Calculations with SevenNet-0, run in SevenNet, were used to find the pressure that brings the lattice parameter c of LiBiO3 (R-3c) to 14.13 Å, allowing a deviation of 0.03 Å. For this question the available runs cover 0, 2, 4 and 8 GPa only.

The opening run is made at 0 GPa and comes out at 14.63 Å. So far the result is too high. It is known that pressure usually shortens the lattice parameters, so 2 GPa is the natural next step, and it gives 14.49 Å.

A linear estimate from the last two results puts the target near 7.1 GPa, so the next run is at 8 GPa, the closest setting available, and gives 14.11 Å. The result lies within the allowed deviation from the target, so the search ends after three runs.